Which number of layers gives WTe2 (P6_3/mmc) the minimum direct gap we want?

Using SCAN in GPAW, I look for the number of layers at which the minimum direct gap of WTe2 (P6_3/mmc) equals 1.132 eV, within 0.005 eV. All calculations start from structures relaxed with another method, rev-vdW-DF2. For this exercise, runs are possible at 1, 2, 3 and 4 layers only.

The first calculation is at 4 layers. It gives 1.098 eV.

Because the first setting was already the last one available in its direction, a value that is too low leaves me with one side to search. I pick 2 layers and obtain 1.133 eV.

This is close enough. The answer is 2 layers, with 1.133 eV.